**Mean nearest-neighbour distance of BaSb2 (P2_1/m) tuned by biaxial strain in the (001) plane**

The question was at which biaxial strain in the (001) plane the mean nearest-neighbour distance of BaSb2 (P2_1/m) came to 3.1189 Å, within 0.0010 Å. This was answered by r2SCAN calculations in VASP. The runs were limited to -1.5, 0, +1.5 and +3 %. No other settings were possible.

Started at +1.5 %. Result: 3.1360 Å. So far the result was too high. It is known that stretching a crystal usually moves its atoms apart. On that basis 0 % was chosen next. It gave 3.1292 Å. A straight line through the last two runs reached the target at about -2.3 %. The nearest available setting was -1.5 %, which gave 3.1190 Å. This result was close enough to the target of 3.1189 Å, within the tolerance, and the search was finished.

Each run described above is listed here in the order it was done.

```json
[
  {"strain (%)": 1.5, "mean nearest-neighbour distance (Å)": 3.1360},
  {"strain (%)": 0, "mean nearest-neighbour distance (Å)": 3.1292},
  {"strain (%)": -1.5, "mean nearest-neighbour distance (Å)": 3.1190}
]
```